The search covers 8 crystals of space group P4_2/mmc, looking for an elastic constant C11 of 116 GPa within 5 GPa. I calculated the elastic constant C11 for one candidate at a time, with PET-OMAD-S in UPET 0.3.1. We already have the volume per atom of each candidate from previous calculations. They are:

```
candidate  volume per atom (Å³)
PtS                      18.294
AgSnAs                   25.291
PdO                      12.311
SrAgAs                   30.784
PdS                      18.347
AgGeAs                   21.971
AlWMo2                   14.989
Ti2AlW                   15.594
```

For crystals of space group P4_2/mmc, earlier results suggest a trend: the volume per atom and the elastic constant C11 tend to move in opposite directions, so those with a larger volume per atom mostly have a lower elastic constant C11. This guides which one to pick. I started with PtS, which gives 183 GPa. The value is too high. Going to a larger volume per atom leads to AgGeAs at 21.971 Å³, which gives 138 GPa. The last two results, joined by a straight line, reach the target at a volume per atom near 23.769 Å³. AgSnAs is the nearest remaining candidate, at 25.291 Å³, and comes out at 117 GPa. That is close enough to 116 GPa, so the search stops with this crystal.